At which strain along [010] under uniaxial stress does the volume per atom of Cu2WSe2S2 (Fmm2) come to 21.68 Å³ within 0.01 Å³? This was determined from a series of PBE+D3(BJ) calculations performed with VASP 6.6.1. Runs are available at -0.8, 0, +0.8 and +1.6 % and at no other settings.

The first run, at 0 %, gives 21.61 Å³. Because stretching a crystal usually gives it more volume, a result that is too low points towards +0.8 %. The calculation at that setting gives 21.68 Å³. This meets the target within the tolerance, and the search is therefore complete.